The goal is a lattice parameter a of 3.8718 Å for SrCaTiSnO6 (Pmmm), with a tolerance of 0.0030 Å, and the setting we vary is the pressure. Each run is a PET-OMAD-S+D3(BJ) calculation in UPET. Runs exist for 0, 2.5, 5, 7.5 and 10 GPa. Those are the only settings we can pick from.

Starting at 0 GPa, the result is 3.9413 Å. The value so far is too high. We know that pressure usually shortens the lattice parameters, so the next setting should lie on the side that corrects this. That points to 2.5 GPa, which gives 3.9227 Å. If we draw a straight line through the last two runs, it reaches the target at about 9.3 GPa. The nearest setting we can use is 10 GPa, and that gives 3.8730 Å. This is close enough to the target of 3.8718 Å, and we can stop.